The aim is to find, among 11 crystals of space group P4/mmm, a crystal whose formation energy is −1.5326 eV/atom within 0.1000 eV/atom. Each candidate is calculated in turn with r2SCAN in the unnamed plane-wave code. The mean atomic mass of each candidate is already known and is listed below.

| candidate | mean atomic mass (u) |
|---|---|
| ZnHgTeS | 106 |
| Ca3PbF8 | 40 |
| Cs2InPBr6 | 89 |
| Ti3Al2W | 64 |
| In4AgAu | 127 |
| LaMg7 | 39 |
| Ca2TiPbO6 | 43 |
| Sc3InN4 | 38 |
| Ni2AuSn | 108 |
| AgIr2W | 169 |
| InNi2Cu | 74 |

Earlier results are available for crystals of space group P4/mmm. They show that the formation energy mostly rises with the mean atomic mass, so a higher mean atomic mass points to a higher formation energy. This guides the selection. For ZnHgTeS, the first candidate, the formation energy is −0.1122 eV/atom. Since the value is too high, Ti3Al2W is taken next for its lower mean atomic mass of 64 u. The result is −0.3327 eV/atom. Too high a result calls for a lower mean atomic mass. The candidate LaMg7, at 39 u, gives −0.0382 eV/atom. The rule of thumb fails for LaMg7, whose result moved away from the target. The mean atomic mass does not account for everything. Since the value is too high, Sc3InN4 is taken next for its lower mean atomic mass of 38 u. The result is −1.6009 eV/atom. This crystal is the one that was sought. Its value matches the target of −1.5326 eV/atom within the tolerance.